### Adjusting biaxial strain in the (001) plane to reach a set minimum direct gap for HfO2 (P2_1/c)

For HfO2 (P2_1/c), the biaxial strain in the (001) plane giving a minimum direct gap of 4.055 eV within 0.007 eV is sought by calculation (PBE, GPAW 26.7.0). Runs can be set up at -1.5, -0.75, 0, +0.75 and +1.5 %. Intermediate settings are not possible.

Run 1, at 0 %, gives 4.107 eV.

With the value too high and only one run so far, the next run is at -0.75 %. It gives 4.145 eV.

A straight line through the last two runs reaches the target at about +1.03 %. Nearest available setting +0.75 %: 4.076 eV.

From a linear estimate through the last two points, the target lies at about +1.21 %. The nearest setting available is +1.5 %, which gives 4.042 eV.

Between +0.75 % and +1.5 % there is no further setting, and the target 4.055 eV lies between their results without either being within tolerance. Nearest result: 4.042 eV, from +1.5 %. Estimated crossing by straight line: about +1.21 %.

All runs described above are listed below in the order they were made.

```
strain (%)  minimum direct gap (eV)
0                             4.107
-0.75                         4.145
0.75                          4.076
1.5                           4.042
```